Using PET-OMat-S in UPET, we calculate the change in volume per atom of 10 bismuth-doped crystals one by one until a value of 1.296 %, within 0.090 %, is found.

Values of the distance to the site's neighbours are already available for all candidates from earlier calculations and are summarized in the following table.

```
candidate  crystal structure                      defect  mean distance to neighbours (Å)
Ta3CN2                  Amm2  Bi-doped, cell of 36 atoms                            2.404
TaNbVN3                   R3  Bi-doped, cell of 24 atoms                            2.406
CaH2                    Pnma  Bi-doped, cell of 24 atoms                            2.537
Pb6Te5Se               P-3m1  Bi-doped, cell of 36 atoms                            3.123
Si3Ge7                   R3m  Bi-doped, cell of 30 atoms                            2.739
Ge2TeSe                 P3m1  Bi-doped, cell of 36 atoms                            3.090
ZrHfN2                 P-3m1  Bi-doped, cell of 32 atoms                            2.454
TiTaCN                   R3m  Bi-doped, cell of 28 atoms                            2.387
ZrHfO4                  Cmmm  Bi-doped, cell of 24 atoms                            2.247
SiGe4                  I-4m2  Bi-doped, cell of 50 atoms                            2.698
```

Among bismuth-doped crystals, a larger distance to the site's neighbours has mostly gone together with a smaller change in volume per atom in earlier results, and the choice of candidates is guided by this.

Starting with Bi-doped Si3Ge7, we obtain a change in volume per atom of 3.331 %. Since the result is too high, the next candidate should have a larger distance to the site's neighbours. We choose Bi-doped Pb6Te5Se, with 3.123 Å, and obtain 0.263 %. A straight line through the last two results puts the target at a distance to the site's neighbours of about 2.994 Å. Of the crystals left, Bi-doped Ge2TeSe comes nearest, with 3.090 Å, and gives 1.348 %. The search thus ends with this crystal, which meets the target within the tolerance.